This entry searches for the pressure at which the lattice parameter b of Sr2ZrHfO6 (Pmm2) is 8.2110 Å, allowing 0.0080 Å. PBEsol calculations in VASP supply the values. Runs are possible only at the following settings: 0, 3, 6, 9 and 12 GPa.

Starting at 3 GPa, the calculation gives 8.1707 Å.

The value so far is too low. Since pressure usually shortens the lattice parameters, the next run moves to 0 GPa, which gives 8.2156 Å. This meets the target of 8.2110 Å within the tolerance, which ends the search.